### Adjusting the density of Ba2TiRuO6 (P4/mmm) by varying the biaxial strain in the (100) plane

To determine the biaxial strain in the (100) plane at which Ba2TiRuO6 (P4/mmm) attains a density of 6.467 g/cm³, within 0.008 g/cm³, a series of PET-OMat-S calculations was carried out in UPET. Calculations are available only at 0, +0.5, +1 and +1.5 %, so the search is confined to these settings.

The first calculation, at +1.5 %, gives 6.441 g/cm³. Because stretching a crystal usually lowers its density, a result that is too low points to the side of the range where +1 % lies, and the run at that setting gave 6.481 g/cm³. The search thus closes without a match. The results at +1 % and +1.5 % lie on either side of the target of 6.467 g/cm³, with +1 % the nearer at 6.481 g/cm³, but neither is within the tolerance. Joining the two results by a straight line puts the target at approximately +1.18 %.